## Al2AsP (P-4m2): mean nearest-neighbour distance controlled by biaxial strain in the (001) plane

To locate the biaxial strain in the (001) plane that brings the mean nearest-neighbour distance of Al2AsP (P-4m2) to 2.417 Å (tolerance 0.002 Å), we carried out a series of PET-MAD-S 1.6 calculations with UPET. Calculations are available only at the following settings: 0, +1.5, +3 and +4.5 %.

The search started at 0 % with a result of 2.404 Å. Because stretching a crystal usually moves its atoms apart, a value that is too low indicates on which side the target lies. The next run was therefore made at +3 % and yielded 2.430 Å. A straight line through the last two runs reaches the target at about +1.5 %. The nearest available setting, +1.5 %, gives 2.417 Å. The tolerance is thus satisfied, and the search terminates after three runs.